## Identifying, among crystals that contain molybdenum, a crystal with a given bulk modulus

Which of 14 crystals that contain molybdenum comes to a bulk modulus of 44.3 GPa, within 1.0 GPa, was determined through successive MACE-MPA-0+D3(BJ) calculations in MACE 0.3.16, one candidate per run.

The candidates and their mean nearest-neighbour distance, as known from earlier calculations, are set out below.

```
candidate         mean nearest-neighbour distance (Å)
W3MoSe2S6 (Cm)                                   2.43
MoTeSe (P-6m2)                                   2.63
MoSeS (P6_3mc)                                   2.45
MoSeS (P-3m1)                                    2.45
Mo4Te6SeS (Pm)                                   2.62
W2MoSe3S3 (Cm)                                   2.45
Mo4SeS7 (P3m1)                                   2.42
W3MoTe8 (Pmm2)                                   2.71
WMoSe2S2 (P3m1)                                  2.45
WMo2Se6 (Cm)                                     2.53
WMo3TeS7 (P3m1)                                  2.44
WMoSe4 (P-6m2)                                   2.54
Mo3Se2S4 (Cm)                                    2.43
W3MoTeSe3S4 (Pm)                                 2.47
```

Among crystals that contain molybdenum, a larger mean nearest-neighbour distance has in earlier results mostly gone with a lower bulk modulus, which served as a guide in choosing the next candidate.

For W3MoTeSe3S4, the first crystal calculated, the bulk modulus is 60.5 GPa. Since the value exceeds the target, the next candidate is Mo4Te6SeS, whose mean nearest-neighbour distance is larger at 2.62 Å. Its result is 44.3 GPa. This crystal is therefore the one that was sought, and the search ended there.